Among 13 crystals that contain gallium, the task is to identify a crystal whose band gap equals 0.862 eV within 0.060 eV. Each candidate in turn is calculated with PBE in Quantum ESPRESSO. The following table collects the formation energy of every candidate, taken from earlier calculations.

```json
[
  {"candidate": "ScGaCu2O4", "structure": "P-31m", "formation energy (eV/atom)": -1.808},
  {"candidate": "GaBiO3", "structure": "R32", "formation energy (eV/atom)": -1.328},
  {"candidate": "Ga6SbAs4P", "structure": "R3", "formation energy (eV/atom)": -0.302},
  {"candidate": "AlGaIn4P6", "structure": "Cm", "formation energy (eV/atom)": -0.319},
  {"candidate": "GaGe3", "structure": "Fm-3m", "formation energy (eV/atom)": 0.273},
  {"candidate": "Al3Ga3In2As6N2", "structure": "C2", "formation energy (eV/atom)": -0.301},
  {"candidate": "Ga3AsP2", "structure": "I-4m2", "formation energy (eV/atom)": -0.393},
  {"candidate": "Al2GaIn2N5", "structure": "Cm", "formation energy (eV/atom)": -0.562},
  {"candidate": "Al3Ga4As4N3", "structure": "R3m", "formation energy (eV/atom)": -0.231},
  {"candidate": "AlGaCu2O4", "structure": "P-6m2", "formation energy (eV/atom)": -1.659},
  {"candidate": "AlGa2AsN4", "structure": "Pm", "formation energy (eV/atom)": -0.242},
  {"candidate": "Ga5As4P", "structure": "R3m", "formation energy (eV/atom)": -0.358},
  {"candidate": "AlGaIn2P4", "structure": "Pmm2", "formation energy (eV/atom)": -0.365}
]
```

Among crystals that contain gallium, earlier results show that those with a higher formation energy mostly have a smaller band gap. This trend guided the choice of candidates. The first calculation is made for GaGe3 and gives 0.000 eV. As this is below the target, the next candidate is Al2GaIn2N5, whose formation energy of -0.562 eV/atom is lower. Its calculation yields 1.064 eV. By a linear estimate from the last two runs, the target lies at a formation energy of about -0.403 eV/atom. The calculation for the nearest remaining candidate, Ga3AsP2 with -0.393 eV/atom, gives 1.054 eV. The value exceeds the target, and the search therefore moves to a higher formation energy. For Al3Ga4As4N3, with a formation energy of -0.231 eV/atom, the result is 0.000 eV. A linear estimate from the two most recent results places the target near a formation energy of -0.363 eV/atom. Among the crystals left, AlGaIn2P4, with -0.365 eV/atom, is closest and yields 1.139 eV. A straight line through the last two results puts the target at a formation energy of about -0.332 eV/atom. Of the remaining candidates, AlGaIn4P6 comes nearest, with -0.319 eV/atom, and it gives 0.832 eV. The result agrees with the target of 0.862 eV within the tolerance, and the search among the crystals ends here.